For PbS (P6_3mc), we seek the thickness of a film with (10-10) faces at which the electron affinity comes to 4.184 eV within 0.030 eV, using PBE calculations in VASP 6.6.1. Calculations are available only at 3.6, 7.1, 10.7 and 14.2 Å, so the answer must be chosen from these settings.

A first calculation at 10.7 Å yields 4.119 eV. The value is below the target. As a single point gives no direction, the next run is at 7.1 Å, which yields 4.091 eV. That step moved away from the target. The search therefore turns to the other side, at 14.2 Å, and obtains 4.190 eV. The target of 4.184 eV is thereby reached within the tolerance, after three runs in total.